# A screen of films that contain carbon for a chosen ionisation energy

To find a crystal with an ionisation energy of 4.586 eV (tolerance 0.100 eV) among 13 films that contain carbon, we calculated candidates individually with PBE in GPAW. For each candidate, the table below lists the mean nearest-neighbour distance from earlier calculations.

| candidate | crystal structure | film | mean nearest-neighbour distance (Å) |
|---|---|---|---|
| Al2CS(11-20) | P3m1 | 3.5 Å | 1.9648 |
| SiC2(11-20) | P3m1 | 5.9 Å | 1.6262 |
| HfTi2Si3C6(010) | Cm | 4.8 Å | 1.9003 |
| SiSnC2(11-20) | P3m1 | 5.0 Å | 1.9193 |
| Si3GeC2(110) | C222_1 | 9.1 Å | 2.0217 |
| SrC2(110) | I4/mmm | 11.6 Å | 1.7660 |
| Sc2CS(11-20) | P3m1 | 5.7 Å | 2.1612 |
| Si5SnC6(10-10) | P31m | 14.3 Å | 1.8823 |
| SiGePbC(11-20) | R3m | 3.9 Å | 2.0533 |
| Al2TeC(11-20) | R3m | 5.5 Å | 2.1059 |
| K2Ge2CS(11-20) | P3m1 | 7.0 Å | 2.4356 |
| MgC2(001) | I4/mmm | 14.1 Å | 1.5713 |
| CO2(100) | P4_12_12 | 6.1 Å | 1.2912 |

Guided by earlier results for films that contain carbon, candidates were chosen on the basis that a larger mean nearest-neighbour distance mostly goes with a lower ionisation energy among them.

With HfTi2Si3C6(010) as the first candidate, the ionisation energy is 4.191 eV. The result falls short of the target. Moving to a smaller mean nearest-neighbour distance, we calculated SrC2(110) (1.7660 Å) and obtained 4.620 eV. With this result within the tolerance, the crystal meets the target of 4.586 eV, and no further candidates were examined.